**Finding the share of Te replaced by S that gives GeTe (R3m) a chosen volume per atom**

For GeTe (R3m), the volume per atom is to reach 20.89 Å³, within 0.40 Å³. The share of Te replaced by S needed for this is found with PBE calculations in VASP. Runs are available only at 0, 25, 50, 75 and 100 %.

A first run is made at 75 %. The result is 24.49 Å³.

The result is too high, but one run cannot show which way to move. A second run at 100 % gives 20.95 Å³.

The result is close enough to the target. The search took two runs.